For Cd5Te4Se (I4/mmm), we look for the pressure at which the lattice parameter c equals 29.5789 Å within 0.0300 Å. Each run uses r2SCAN in VASP. The setting must come from the list 0, 1, 2, 3 and 4 GPa, as these are the only values at which a run is possible.

We start the search at 2 GPa, which gives 29.8691 Å.

So far the value is too high. Given that pressure usually shortens the lattice parameters, the search turns to 3 GPa, where the calculation yields 29.7100 Å.

A straight line through the last two runs reaches the target at about 3.8 GPa. The nearest available setting is 4 GPa, and it gives 29.5634 Å.

This meets the target 29.5789 Å within the tolerance and ends the search after three runs.